At which biaxial strain in the (001) plane does the strain normal to the plane of Zn2CdHgTe4 (Cm) reach 0.4 %, within 0.1 %? Calculations with PET-OMat-S in UPET answer this. Runs are possible only at -1, -0.5, +0.5 and +1 %.

The search begins at +1 %, which gives -1.1 %. So far the value is too low. It is known that a crystal that is stretched in a plane usually gets thinner across it. This points to +0.5 % as the next setting. The result is -0.6 %. A linear estimate from the last two runs puts the target at about -0.50 %. The closest setting on offer is -0.5 %. It gives 0.5 %. This meets the target of 0.4 %. The search took three runs.